The aim of this experiment is to find the strain along [100] under uniaxial stress at which HfTi2CN2 (Imm2) has a transverse strain of -0.228 %, with a tolerance of 0.020 %. The runs use PBEsol in Quantum ESPRESSO. The possible settings for a run are limited to -1, -0.5, +0.5 and +1 %, so the answer has to be found among these values.

The first run, at -0.5 %, gives 0.110 %. The value so far is too high. Since a crystal that is stretched in one direction usually shrinks across it, the next run moves to +1 %, which gives -0.215 %. The result lies close enough to the target of -0.228 %, and the search stops after two runs.